We're looking through 17 crystals that contain aluminium for a formation energy of −0.710 eV/atom, with a tolerance of 0.030 eV/atom. The formation energy of each candidate is calculated with PBEsol in VASP as we go. Here is the mean nearest-neighbour distance for every candidate, taken from earlier calculations:

```json
[
  {"candidate": "Zr2AlC (P6_3/mmc)", "mean nearest-neighbour distance (Å)": 2.47},
  {"candidate": "ScMn2AlAs (I4mm)", "mean nearest-neighbour distance (Å)": 2.49},
  {"candidate": "AlInAg2Se4 (P2_1)", "mean nearest-neighbour distance (Å)": 2.46},
  {"candidate": "AlIn3Sb3P (P3m1)", "mean nearest-neighbour distance (Å)": 2.67},
  {"candidate": "AlGa2As2N (Imm2)", "mean nearest-neighbour distance (Å)": 2.21},
  {"candidate": "Al2CO (R3m)", "mean nearest-neighbour distance (Å)": 1.92},
  {"candidate": "Al4As3P (Pm-3m)", "mean nearest-neighbour distance (Å)": 2.60},
  {"candidate": "Al3NiCu (P3m1)", "mean nearest-neighbour distance (Å)": 2.43},
  {"candidate": "AlIn3Cu4O8 (P2/m)", "mean nearest-neighbour distance (Å)": 1.90},
  {"candidate": "ScAlGaInS6 (Cm)", "mean nearest-neighbour distance (Å)": 2.37},
  {"candidate": "Al5GaP6 (P3m1)", "mean nearest-neighbour distance (Å)": 2.37},
  {"candidate": "Al2In4As3P3 (Pmm2)", "mean nearest-neighbour distance (Å)": 2.50},
  {"candidate": "Al6CoPt3 (P3m1)", "mean nearest-neighbour distance (Å)": 2.48},
  {"candidate": "AlGaTeS2 (Pmm2)", "mean nearest-neighbour distance (Å)": 2.34},
  {"candidate": "TiAlCoNi (Pmmm)", "mean nearest-neighbour distance (Å)": 2.48},
  {"candidate": "Al6GaSb2As5 (R3m)", "mean nearest-neighbour distance (Å)": 2.49},
  {"candidate": "Cr4AlS8 (F-43m)", "mean nearest-neighbour distance (Å)": 2.21}
]
```

We can lean on earlier results here. For crystals that contain aluminium, a larger mean nearest-neighbour distance mostly comes with a higher formation energy.

First up is Al4As3P, at −0.253 eV/atom. The result exceeds the target, and the search turns to a smaller mean nearest-neighbour distance. The choice is AlGaTeS2, at 2.34 Å, which yields −0.710 eV/atom. So the search ends at AlGaTeS2, with −0.710 eV/atom, after two runs.